Target: a band gap of 3.52 eV ± 0.01 eV for Al2GaInO6 (R3). The setting varied is biaxial strain in the (0001) plane, and each run is an LDA calculation in Quantum ESPRESSO. The available settings are limited to -3.6, -2.4, -1.2 and 0 %.

A first calculation at 0 % returns 3.30 eV.

An undershoot at the very first run, which used the outermost setting, leaves a single direction open. Moving one step in that direction, to -2.4 %, gives 3.52 eV.

The result falls within the tolerance, which completes the search.